Which of 9 crystals that contain arsenic has a band gap of 2.204 eV within 0.100 eV? Candidates are calculated one after the other with HSE06@PBE in GPAW 26.7.0. Geometry relaxation had been carried out with PBE and was not repeated here. Known values of the mean atomic mass for all candidates are given in the following table.

```
candidate           mean atomic mass (u)
AlIn2AsP2 (Imm2)                    65.6
TaNb2AsO10 (Pm)                     43.0
TaAsO5 (Pnma)                       48.0
Al2GaIn5As2P6 (Cm)                  64.6
TaAsO4 (Pnna)                       53.3
AlGa3InAs5 (Cm)                     72.6
Al2Ga5InAs8 (Cm)                    69.8
K2NaGaAs2 (Ibam)                    53.5
Al3GaIn2As6 (Cm)                    69.2
```

Earlier results show that band gaps of crystals that contain arsenic mostly fall as their mean atomic masses rise. The choice of candidates follows this.

For Al2Ga5InAs8, the first candidate, the calculated band gap is 0.848 eV. Below target. Next is K2NaGaAs2, with a lower mean atomic mass (53.5 u). Result: 1.410 eV. Too low. Moving to a lower mean atomic mass, the next run is TaAsO5 (mean atomic mass 48.0 u), with a result of 4.925 eV. Fitting a straight line to the last two points, the target corresponds to a mean atomic mass near 52.3 u. TaAsO4, at 53.3 u, is the nearest candidate left and yields 4.391 eV. The search ends without a match. Based on the results so far and the selection rule, the wanted crystal should have a mean atomic mass between 53.3 u and 53.5 u, but none of the remaining candidates falls in that range. The closest result was that of K2NaGaAs2, at 1.410 eV.